Here the search is over 12 films with (11-20) faces for an ionisation energy of 4.89 eV, allowing 0.10 eV. The calculations are done one at a time with PBE in Quantum ESPRESSO. The table below lists the band gap of each candidate, as known from earlier calculations.

| candidate | crystal structure | film | band gap (eV) |
|---|---|---|---|
| AlGaO3(11-20) | R-3 | 7.4 Å | 2.2 |
| AlBN2(11-20) | R3m | 7.2 Å | 1.8 |
| La2AgIrSb2(11-20) | R3m | 7.1 Å | 0.4 |
| Ge2SnTe2Se(11-20) | P3m1 | 6.3 Å | 0.6 |
| YScInN3(11-20) | P3m1 | 5.0 Å | 0.4 |
| Al2Ga2PN3(11-20) | P3m1 | 5.0 Å | 1.2 |
| PbSb2O6(11-20) | P-31m | 5.4 Å | 2.5 |
| AlGa2As3(11-20) | P3m1 | 6.1 Å | 0.4 |
| HgCdTe2(11-20) | P3m1 | 11.7 Å | 0.9 |
| AlN(11-20) | wurtzite | 9.4 Å | 2.9 |
| YAlN2(11-20) | R3m | 3.4 Å | 1.3 |
| Al2AsP(11-20) | P3m1 | 5.9 Å | 1.1 |

For films with (11-20) faces, earlier results show that those with a larger band gap mostly have a higher ionisation energy. That helps decide which candidate to try next.

1. The first candidate, Al2AsP(11-20), gives 5.56 eV.
2. Since the result is too high, I moved to a crystal with a smaller band gap, namely Ge2SnTe2Se(11-20) (0.6 eV), which gives 4.85 eV.

With this result the crystal counts as a match for 4.89 eV, and no further candidates need to be checked.